Among 11 crystals that contain tungsten, the search is for one with a formation energy of 0.69 eV/atom within 0.04 eV/atom, using PET-OMat-S calculations in UPET 0.3.1, one candidate at a time.

Each candidate's mean nearest-neighbour distance, known from earlier calculations, appears in the following table.

| candidate | mean nearest-neighbour distance (Å) |
|---|---|
| ZrTa2W2C5 (Imm2) | 2.2145 |
| TaAg4W3 (Im-3m) | 2.7989 |
| Au5W3 (Im-3m) | 2.8144 |
| Nb3W3C5 (Cm) | 2.1122 |
| NbWCN (P4/mmm) | 2.1971 |
| V3WSi2C2 (P3m1) | 2.1774 |
| Nb2W3Mo3 (R-3m) | 2.7759 |
| CoW4P (P4/mcc) | 2.4973 |
| TaW3Si8 (C2/m) | 2.6364 |
| V4WCN4 (P3m1) | 2.0866 |
| Zn3WS6 (Fm-3m) | 2.5506 |

The choice draws on earlier results for crystals that contain tungsten: those with a larger mean nearest-neighbour distance mostly show a higher formation energy.

1. For NbWCN, the first candidate, the formation energy comes out as -0.21 eV/atom.
2. The value lies below the target, so the search turns to a larger mean nearest-neighbour distance and takes Nb2W3Mo3, at 2.7759 Å. This gives -0.06 eV/atom.
3. Since the result is below the target, the next candidate has a larger mean nearest-neighbour distance. The choice is Au5W3 (2.8144 Å), which gives 0.69 eV/atom.

This crystal is the one the search was looking for, found after three runs.